For MoS2 (single layer), the band gap is to be brought to 1.67 eV, within 0.01 eV, by choice of strain along a shortest lattice vector under uniaxial stress. Each run is a calculation with PBE+SOC in GPAW. The structures used here are those relaxed with PBE. Runs can be carried out at -2, -1, 0, +1 and +2 % and at no other setting.

Starting at 0 % gives 1.58 eV.

The value lies below the target. With only one run, the direction is unknown, so -2 % is tried next. It yields 1.67 eV.

The deviation from the target 1.67 eV is within the tolerance. The search ends here.